GaInN2 (Cm): the strain along [001] under uniaxial stress needed for a wanted uniaxial stress

I search for the strain along [001] under uniaxial stress that brings the uniaxial stress of GaInN2 (Cm) to -1.77 GPa ± 0.20 GPa, calculating with SevenNet-l3i5 in SevenNet. Available settings: -1, -0.5, +0.5 and +1 %. Calculations at other settings are not possible.

Run one, at +0.5 %: 0.83 GPa.

The value so far is too high. Since more stretching needs more tensile stress, I moved to -1 %, which gives -1.64 GPa. The value is close enough to -1.77 GPa, so I end the search after two runs.